This section seeks the strain along [001] under uniaxial stress at which ZrZn2 (cubic Laves) attains a mean nearest-neighbour distance of 2.6807 Å, to within 0.0020 Å, using LDA as implemented in CP2K. Calculations are available only at -3, -2, -1 and 0 %, so the answer can be given only in terms of these settings.

The search begins at 0 %, where the calculation yields 2.6953 Å.

The present value is too high. Given that stretching a crystal usually moves its atoms apart, the appropriate step is towards −2 %, and the run at that setting returned 2.6685 Å.

The last two runs, joined by a straight line, suggest that the target lies at about −1.1 %. The next run therefore uses −1 %, the nearest setting available, and gives 2.6818 Å.

With this value inside the tolerance, the search is complete, having taken three runs in total.